Here the task is to pick, out of 13 crystals of space group P3m1 that contain oxygen, one whose elastic constant C11 is 148.00 GPa, within 4.00 GPa. Each candidate is run separately with SevenNet-0 in SevenNet.

Earlier calculations give the formation energy of every candidate, listed below.

| candidate | formation energy (eV/atom) |
|---|---|
| ZrTiNbO6 | -2.83 |
| Mg4SiGeO8 | -2.55 |
| BaSiCO | -0.87 |
| AlCuO2 | -1.66 |
| La5YO9 | -3.47 |
| Hf2TiPb3O9 | -2.51 |
| GdLuO3 | -3.55 |
| LaGdO3 | -3.46 |
| Zn2CuO3 | -1.11 |
| La2LuYO6 | -3.48 |
| HfTiSO | -1.73 |
| Zn3SnO4 | -1.32 |
| MgZnO2 | -2.07 |

To pick the next candidate, it helps that earlier results for crystals of space group P3m1 that contain oxygen show the elastic constant C11 mostly falling as the formation energy rises: a higher formation energy tends to mean a lower elastic constant C11.

First up is LaGdO3, which gives 190.76 GPa.

To bring the value down, Mg4SiGeO8 is next, as its formation energy is higher (-2.55 eV/atom). The result is 150.65 GPa.

It falls within the tolerance, so the crystal has been found.